Adjusting share of Hf replaced by Zr to reach a target lattice parameter b in Hf4NbC3N2 (Imm2)

Calculations at the PET-MAD-S 1.6 level in UPET are used here to find at which share of Hf replaced by Zr the lattice parameter b of Hf4NbC3N2 (Imm2) equals 4.594 Å, within 0.003 Å. The available settings are 0, 25, 50, 75 and 100 %, and runs at settings in between are not possible.

At 100 %, the first result is 4.608 Å.

Starting from an end setting gave a result that is too high. The search therefore proceeds in the one direction left open, to 50 %, where the result is 4.582 Å.

From the last two runs, a straight line puts the target at about 73 %. Closest to that is 75 %, with a result of 4.594 Å.

This lies within the tolerance, so the search ends here.